The task is to find which of 11 crystals of space group Pmmn has a minimum direct gap of 0.579 eV, within 0.100 eV. The minimum direct gap is calculated for one candidate at a time, with PBE in SIESTA. The volume per atom of each candidate is known from earlier calculations. The table lists these values.

```
candidate  volume per atom (Å³)
Li2BrF                     15.2
CsNa2BO3                   14.9
ScAlN2                     10.1
Na2BrF                     20.5
V2O5                       13.3
ScInN2                     12.4
Ag2BrF                     20.4
ZrHfO4                     11.5
ZrHfS4                     20.7
Pb2SeS                     29.1
ZrHfSe4                    24.4
```

Within crystals of space group Pmmn, the minimum direct gap is mostly smaller where the volume per atom is larger. This rule from earlier results directs the search.

Candidate 1 is Li2BrF, with a minimum direct gap of 3.709 eV. This result is too high. A crystal with a larger volume per atom is therefore next. This is Pb2SeS, with a volume per atom of 29.1 Å³. It gives 0.569 eV. This value is close enough to the target. No further crystal is checked.